**Determination of the share of O replaced by Ge that yields a target extinction coefficient at 589 nm in SnO2 (rutile)**

This section determines the share of O replaced by Ge at which the extinction coefficient at 589 nm of SnO2 (rutile) equals 1.6 to within 0.1, using r2SCAN calculations in VASP. Calculations can be carried out only at 0, 6.25, 12.5 and 25 %.

Starting at 12.5 %, the calculation returns 0.8.

The first result lies below the target, but the direction in which to proceed cannot be inferred from one run. At 0 %, the value is 0.0.

From a linear estimate based on the last two runs, the target lies at about 25.0 %. The next run is therefore made at 25 %, the nearest available setting, and gives 1.6.

The result is within the tolerance, so the search is complete after three runs.